The aim is to find the strain along [001] under uniaxial stress at which the mean nearest-neighbour distance of Ga3In3Sb5P (Pm) reaches 2.6367 Å, within 0.0007 Å. Calculations with r2SCAN in VASP are used. Only the settings 0, +0.8, +1.6 and +2.4 % are accessible to the calculations.

The first run, at 0 %, gives 2.6266 Å. As the value is too low and stretching a crystal usually moves its atoms apart, the next run uses +1.6 %. The result is 2.6366 Å. With the target of 2.6367 Å met within tolerance, no further run is needed. The search took two runs.